## Selecting from crystals of space group C2 by effective electron mass

Aim of this series: pick out, from 11 crystals of space group C2, a crystal with an effective electron mass of 0.464 mₑ within 0.020 mₑ, calculating one candidate at a time with PBEsol in VASP 6.6.1. Known from previous calculations, the minimum direct gap of the candidates was as follows.

```
candidate     minimum direct gap (eV)
CdAg2SiSe2S2                      0.7
NaLiIn4Ag2S8                      1.1
K4TiCO6                           3.7
Al2Ga4SbAs4P                      0.6
NaCuH2S2                          2.7
Ga3In2P5                          1.2
Ga3AsP2O12                        3.8
MgIn2Se2S2                        1.5
LiAl4Cu3O8                        1.4
K2Hg3Sn2S8                        1.8
AlBN2                             2.6
```

Previous results for crystals of space group C2 had shown that the effective electron mass was mostly larger where the minimum direct gap was larger. This was used to pick candidates.

Run 1 was on CdAg2SiSe2S2. The effective electron mass came to 0.122 mₑ.

The last result was below the target. Next was K2Hg3Sn2S8, chosen for its larger minimum direct gap of 1.8 eV, and it gave 0.363 mₑ.

The last two results, joined by a straight line, placed the target near a minimum direct gap of 2.3 eV. The nearest candidate left, AlBN2 at 2.6 eV, was run next and gave 0.891 mₑ.

Stopped the search after three runs. The results and the search rule placed the minimum direct gap of the wanted crystal between 1.8 eV and 2.6 eV. No remaining candidate had a minimum direct gap in that range. The closest was K2Hg3Sn2S8, with 0.363 mₑ.